Finding the share of Ta replaced by Bi that gives Ta2O5 (Cmmm) the wanted lattice parameter c

Task: find the share of Ta replaced by Bi at which the lattice parameter c of Ta2O5 (Cmmm) reaches 3.868 Å, within 0.001 Å. Calculations use r2SCAN in the unnamed plane-wave code. We can run at 0, 8.33, 12.5 and 25 % and at no other setting.

At 12.5 %, the first calculation gives 3.872 Å.
Above target. We try 8.33 % to learn which way to move. It gives 3.868 Å.
This is within the tolerance. The search ends after two runs.